Using MACE 0.3.16 with MACE-MPA-0, we screen 10 crystals of space group I4/mmm that contain iridium one by one for a shear modulus of 98.5 GPa within 5.0 GPa.

Earlier calculations give the formation energy of each candidate:

```
candidate  formation energy (eV/atom)
NiIrRu2                         0.066
Cu2Ir                           0.149
NbAl5Ir2                       -0.635
Co2Ir2Ru                        0.034
HoIr2Sn2                       -0.394
Ir2Si2Ge                       -0.346
Co2Ir                           0.068
Ni2IrSi6                       -0.412
Fe4Ni4Ir                       -0.029
NiCuIr2                         0.152
```

Guided by earlier results, in which crystals of space group I4/mmm that contain iridium with a higher formation energy mostly show a higher shear modulus, the search proceeds accordingly. The calculation begins with Cu2Ir and yields 52.3 GPa. The result falls short of the target. Next is NiCuIr2, with a higher formation energy of 0.152 eV/atom, which yields 96.6 GPa. This is the crystal sought, found after two runs.